We next determine the biaxial strain in the (0001) plane that gives ScGaInN3 (P3m1) a Poisson's ratio of 0.2926, within 0.0007, through a series of PBEsol calculations in Quantum ESPRESSO 7.5. Runs are available at 0, +0.75, +1.5 and +2.25 % and at no other settings.

A first run at 0 % returns 0.2781. Because the first run was already at a limit of the range and came out too low, the remaining choices all fall on one side. +1.5 % was next in line and produced 0.2854. The result moved toward the target without reaching it, so the next run goes further, to +2.25 %. It yields 0.2924. The result falls within the tolerance, so this setting is the one we keep.

All of the runs described above are summarised in the following table, in chronological order.

```
strain (%),Poisson's ratio
0,0.2781
1.5,0.2854
2.25,0.2924
```